Exercise: at which share of Cd replaced by Zn does the density of Cd5Se2S3 (Cm) reach 4.57 g/cm³, within 0.03 g/cm³? We answer this with calculations using Stillinger-Weber in LAMMPS 22 Jul 2025. The allowed settings are 0, 40, 60, 80 and 100 %. We cannot run a calculation at any other setting.

First, a run at 60 %. This gives 4.88 g/cm³. The value exceeds the target. A second point is needed to see the trend. At 80 % we get 4.73 g/cm³.

The value moved toward the target but did not reach it. So we continue to 100 %. It gives 4.55 g/cm³. The target of 4.57 g/cm³ is reached within the tolerance. The search ends after three runs. Between the runs, interpolation puts the exact value of 4.57 g/cm³ at about 97.8 %.